We calculate the band gap of 14 crystals that contain iodine one by one with r2SCAN+rVV10 in VASP 6.6.1 until one reaches 4.6 eV within 0.1 eV. Earlier calculations give the mean nearest-neighbour distance for each candidate, as the table lists.

<table>
<tr><th>candidate</th><th>structure</th><th>mean nearest-neighbour distance (Å)</th></tr>
<tr><td>SbSI</td><td>Pnma</td><td>2.692</td></tr>
<tr><td>Ag2PbBiI</td><td>P3m1</td><td>2.932</td></tr>
<tr><td>PtIClO8</td><td>R3</td><td>1.694</td></tr>
<tr><td>Cr2SI2O</td><td>Pmm2</td><td>2.367</td></tr>
<tr><td>BiIO</td><td>P4/nmm</td><td>2.682</td></tr>
<tr><td>NiIClO8</td><td>R3</td><td>1.643</td></tr>
<tr><td>KI</td><td>rock salt</td><td>3.507</td></tr>
<tr><td>AsI3</td><td>R-3</td><td>2.698</td></tr>
<tr><td>GaAuIN</td><td>R3m</td><td>2.496</td></tr>
<tr><td>Cr2TeI2O</td><td>Pmm2</td><td>2.478</td></tr>
<tr><td>SnPbI4</td><td>R-3m</td><td>3.209</td></tr>
<tr><td>Ni2AsI</td><td>R3m</td><td>2.357</td></tr>
<tr><td>PbIF</td><td>P4/nmm</td><td>2.819</td></tr>
<tr><td>YPbPI2</td><td>P-6m2</td><td>3.022</td></tr>
</table>

For crystals that contain iodine, earlier results show that the band gap mostly rises with the mean nearest-neighbour distance, with a larger mean nearest-neighbour distance giving a larger band gap. This steers the search.

We start with AsI3, which gives 2.3 eV. We are below the target and move to a larger mean nearest-neighbour distance: KI, at 3.507 Å, yields 4.6 eV. This crystal is the one the search looks for, so it ends here.